In this section I try to find which of 10 crystals that contain oxygen has a minimum direct gap of 5.08 eV to within 0.10 eV, calculating the minimum direct gap of one candidate after another with GLLB-SC in GPAW 26.7.0. The crystal structures used here had already been relaxed with PBE before these calculations were carried out.

The following table gives the mean atomic mass of each candidate, which was known before the search.

| candidate | mean atomic mass (u) |
|---|---|
| Ta2O5 (Pmmn) | 63 |
| Ga2PbO4 (Cc) | 59 |
| Ba2YBiO6 (Fm-3m) | 67 |
| SiO2 (Pna2_1) | 20 |
| CaTiO3 (cubic perovskite) | 27 |
| Hf2N2O (Cc) | 80 |
| ZnSO4 (F-43m) | 27 |
| SrZrO3 (P4mm) | 45 |
| ZrHfSi2O8 (I-4) | 38 |
| AlBiO3 (R3m) | 57 |

Among crystals that contain oxygen, previous results suggest that when the mean atomic mass is higher, the minimum direct gap is mostly smaller, so this relation was used to select candidates.

The first candidate is ZrHfSi2O8, whose minimum direct gap comes out as 7.64 eV. Because the last result is too high, Ba2YBiO6 was taken next, as its mean atomic mass of 67 u is higher, and the calculation gives 4.00 eV. This is too low, so the next candidate should have a lower mean atomic mass: AlBiO3, with a mean atomic mass of 57 u, which gives 5.09 eV. This meets the target of 5.08 eV within the tolerance, so the search ends with this crystal after three runs.